We want the share of Al replaced by Sc at which AlGaO3 (Cm) has a mean nearest-neighbour distance of 1.864 Å, give or take 0.005 Å, and find it with MACE-MPA-0 in MACE. Only the settings 0, 25, 50, 75 and 100 % are available for runs.

At 100 %, the first value obtained is 1.942 Å. The first run used the setting at one end of the range, and its value came out too high. That leaves only the settings on one side, so 75 % is tried next. It gives 1.894 Å. From a straight line through the last two runs, the target should lie near 59 %. A run at 50 %, the nearest setting on offer, gives 1.873 Å. Right direction, not far enough: the next run goes on to 25 % and gives 1.850 Å. Since 25 % and 50 % are next to each other among the settings and the target of 1.864 Å lies between their results, there is nothing further to try. Neither is within the tolerance. The nearer result is 1.873 Å, for 50 %, and a straight line between the two reaches the target at about 40 %.